**Band gap of Mg2ZnO3 (P-3m1) as a function of strain along [0001] under uniaxial stress**

Target: a band gap of 3.12 eV ± 0.01 eV for Mg2ZnO3 (P-3m1), by adjusting the strain along [0001] under uniaxial stress. Calculations: PBEsol, the unnamed code. Only the settings -1.5, -1, -0.5 and 0 % are available for runs.

We start at -0.5 % and obtain 3.09 eV. The result lies below the target. To find the direction, a second run at -1 % follows, giving 3.12 eV. The result lies within the tolerance, and the search ends after two runs.